Which of the 16 crystals of space group Pm that contain sulfur has an effective hole mass of 0.638 mₑ, within 0.020 mₑ? To answer this, candidates were calculated one after another with r2SCAN in GPAW 26.7.0. For reference, the previously calculated minimum direct gap of each candidate is given in the table.

\begin{tabular}{lr}
\hline
candidate & minimum direct gap (eV) \\
\hline
Zn4SeS3 & 2.396 \\
K2Y2S3O & 2.741 \\
ZnCd3SeS3 & 1.618 \\
NaAgH2S2 & 2.068 \\
Mg3Zn2CdS6 & 2.725 \\
ZnCdSeS & 1.405 \\
Ge2Sn6Te2Se5S & 1.034 \\
Sn6Pb2Te2Se5S & 1.098 \\
MgZn3S4 & 2.957 \\
MgHg3S4 & 0.692 \\
Mg3ZnSeS3 & 3.255 \\
ZnCd2HgS4 & 1.197 \\
MgZn3Se3S & 2.180 \\
ZnPb3SeS3 & 1.761 \\
Cd2Ag4GeSnS8 & 0.870 \\
Cd6TeSe3S2 & 0.801 \\
\hline
\end{tabular}

Earlier data for crystals of space group Pm that contain sulfur suggest that the minimum direct gap and the effective hole mass vary together: where the minimum direct gap is larger, the effective hole mass is mostly larger as well. The choice of candidates followed this pattern.

The initial candidate was Ge2Sn6Te2Se5S, whose effective hole mass came out at 0.496 mₑ. With the result below the target, the search moved to ZnCd3SeS3, whose minimum direct gap is larger at 1.618 eV, and obtained 0.404 mₑ. Against expectation, ZnCd3SeS3 took the value further from the target. The minimum direct gap therefore does not determine the outcome on its own, and the search proceeded. To raise the value, a candidate with a larger minimum direct gap was selected. Mg3Zn2CdS6, with 2.725 eV, gave 0.635 mₑ. This crystal thus satisfies the target of 0.638 mₑ and concludes the search.